### Search for a chosen density among crystals that contain copper

Calculations with PBEsol in VASP search 11 crystals that contain copper for a density of 6.28 g/cm³, within 0.30 g/cm³. One candidate is calculated at a time.

The table below gives the known mean atomic mass of every candidate.

| candidate | structure | mean atomic mass (u) |
|---|---|---|
| Cu4BN2Cl | P4/mmm | 41.1 |
| Mg3CdCu4O8 | Pm | 35.5 |
| Al3Cu | C2/m | 36.1 |
| Lu2CuAgS4 | Pm | 81.2 |
| NiCuCl4 | Cmmm | 44.0 |
| SrMnCuAs2 | I-4m2 | 71.2 |
| Ca2Cu6P5 | I4/mmm | 47.4 |
| YCuO3 | cubic perovskite | 40.1 |
| CuPd3 | I4/mmm | 95.7 |
| CoCuPt2 | R-3m | 128.2 |
| Zr2CoCuSn2 | P3m1 | 90.4 |

Among crystals that contain copper, a higher mean atomic mass mostly goes with a higher density, according to earlier results. The search made use of this.

The first calculation, for CoCuPt2, gives 16.09 g/cm³. This exceeds the target. NiCuCl4 is chosen next, since its mean atomic mass of 44.0 u is lower. The result is 3.89 g/cm³. A straight line through the two latest results points to a mean atomic mass near 60.5 u. SrMnCuAs2 has a mean atomic mass of 71.2 u, the closest among those left. The result is 6.13 g/cm³. This crystal is the one sought. The search needed three runs in total.